## Finding the biaxial strain in the (001) plane that gives Fe3NiB2 (Fmm2) a chosen maximum atomic spin moment

Suppose we want the maximum atomic spin moment of Fe3NiB2 (Fmm2) to be 1.687 μB, within 0.020 μB. At which biaxial strain in the (001) plane does this happen? We find out through calculations with PBEsol, run in SIESTA 5.4.2. The geometry of each crystal was taken from a previous relaxation, which used LDA as its method. Only -2, -1, 0, +1 and +2 % are available as settings for the runs, and any answer must be chosen from among them.

We begin with a first run at 0 %, which gives 1.853 μB. That lies above the target, and one run alone cannot tell us the direction. A second run at +2 % gives 1.979 μB. Using a straight line through the last two points, we estimate that the target lies at about -2.6 %. The run at -2 %, the nearest available setting, yields 1.677 μB. The result lies within the tolerance, which means the search is finished. Reaching 1.687 μB took three runs.